Which of 8 crystals of space group I4mm that contain nitrogen has a band gap of 0.460 eV, within 0.020 eV? To answer this, we run PBEsol calculations in VASP, one candidate at a time.

Earlier calculations supply the volume per atom for all candidates, and I list them here.

```
candidate   volume per atom (Å³)
LuScGaN3                   11.41
Hf2Ti2MoN5                 10.34
TaNb2CN2                   10.70
YSc2Al2N5                  11.04
HfTiMoN3                   10.31
Sc3GaInN5                  11.23
Sc3AlGaN5                  10.41
ZrTiMoN3                   10.42
```

For crystals of space group I4mm that contain nitrogen, earlier results link a larger volume per atom to a larger band gap in most cases, and this guides the choice. For the first candidate, Hf2Ti2MoN5, we obtain 0.000 eV. This is below the target, so we pick a crystal with a larger volume per atom next: LuScGaN3, with a volume per atom of 11.41 Å³. It gives 0.455 eV. The result falls within the tolerance, so this is the crystal the search is after.